I look for the biaxial strain in the (11-20) plane that gives Ti2SiGe (P-6m2) a mean nearest-neighbour distance of 2.5732 Å, within 0.0010 Å. Method: PBEsol, run in VASP. The available settings are -2, -1, 0, +1 and +2 %, and nothing in between.

Starting point 0 %. Result: 2.5666 Å. So far the result is too low. I know that stretching a crystal usually moves its atoms apart. That points to +1 %, and there I got 2.5689 Å.

A linear estimate gives about +2.9 %. I take +2 %, the nearest setting, and get 2.5737 Å. This is close enough to 2.5732 Å. The search ends after three runs.